Finding the strain along [100] under uniaxial stress at which BiVO4 (P4/nbm) reaches a given volume per atom

The question is at which strain along [100] under uniaxial stress the volume per atom of BiVO4 (P4/nbm) reaches 12.64 Å³, within 0.01 Å³. I answered it with r2SCAN calculations in the unnamed code. Runs are possible only at 0, +0.8, +1.6 and +2.4 %.

The first setting is 0 %. The result is 12.60 Å³.

The value so far is too low. Since stretching a crystal usually gives it more volume, the next run was +1.6 %, which gave 12.67 Å³.

A straight line through the last two runs reaches the target at about +0.91 %. The nearest available setting is +0.8 %, which gives 12.64 Å³.

That is within the tolerance of the target, so the search ends here.